# Finding the biaxial strain in the (0001) plane at which MgSiAsP (R3m) reaches a target in-plane stress

The aim here is to find the biaxial strain in the (0001) plane at which the in-plane stress of MgSiAsP (R3m) equals 2.05 GPa to within 0.20 GPa. The calculations use PBEsol as implemented in GPAW 26.7.0. Calculations are available only at -3, -1.5, +1.5 and +3 %.

The initial run is made at +1.5 % and gives 1.35 GPa. It is known that more stretching needs more tensile stress. Given a result that is too low, the search continued with +3 %, which gave 2.60 GPa. No available setting meets the tolerance. The results for +1.5 % and +3 %, which are neighbours, bracket the target of 2.05 GPa without reaching it. Of the two, +3 % comes closest at 2.60 GPa. Linear interpolation places the target at about +2.3 %.